A crystal with a chosen band gap among crystals of three elements

You wanted to know which of the 15 crystals of three elements has a band gap of 6.963 eV, within 0.200 eV. Since the band gap has to be calculated for one candidate at a time, I ran them one after another with HSE06@PBE in GPAW 26.7.0. Before these calculations, the structures were relaxed with PBE. The mean atomic mass was known beforehand for all candidates, and I have listed it in the table below.

| candidate | structure | mean atomic mass (u) |
|---|---|---|
| Cs2HBr | P4/mmm | 86.7 |
| MgGeO3 | I4/mcm | 29.0 |
| CdPb2S3 | P-3m1 | 103.8 |
| Mg3Br4F2 | I4/mmm | 47.8 |
| K4SnO4 | P-1 | 37.7 |
| AsPO5 | Cc | 26.6 |
| Hg2B2O5 | P-1 | 55.9 |
| ZnCd2Te3 | I-4m2 | 112.2 |
| ZnCdSe2 | P-4m2 | 83.9 |
| K2ICl | R-3m | 60.1 |
| LaNbO4 | P2_1/c | 49.3 |
| GaInN2 | Ima2 | 53.1 |
| MgAl2O4 | spinel | 20.3 |
| MgZn2O3 | P6_3mc | 33.8 |
| LuAl3O6 | Cm | 35.2 |

For crystals of three elements, earlier results show the mean atomic mass and band gap mostly move in opposite directions: where the mean atomic mass is higher, the band gap is mostly smaller. That guided the choice. For ZnCd2Te3, the first one I calculated, the result was 1.383 eV. To bring the value up, the next candidate needed a lower mean atomic mass, so I took MgAl2O4 (20.3 u), which gave 6.843 eV. That matches 6.963 eV, so this crystal is the one the search was after.